## A target elastic constant C11 among crystals with the rutile structure

Search among 9 crystals with the rutile structure for one with an elastic constant C11 of 289 GPa, with a tolerance of 3 GPa. The elastic constant C11 of each candidate is calculated in turn, with MACE-MPA-0 in MACE 0.3.16.

The table below collects the mean nearest-neighbour distance of each candidate, known from previous calculations.

```
candidate	mean nearest-neighbour distance (Å)
IrO2	1.9823
RuO2	1.9775
SiO2	1.7791
NbO2	2.0248
VO2	1.9083
V2N	1.9616
Zr2N	2.2721
GeO2	1.8992
SnO2	2.0861
```

Within crystals with the rutile structure, earlier results mostly pair a larger mean nearest-neighbour distance with a lower elastic constant C11. The selection follows this.

For V2N, the first candidate, the calculated elastic constant C11 is 302 GPa.

Above target, so the next pick is IrO2, whose mean nearest-neighbour distance, 1.9823 Å, is larger. Result: 288 GPa.

This is the crystal we were looking for, so the search stops here.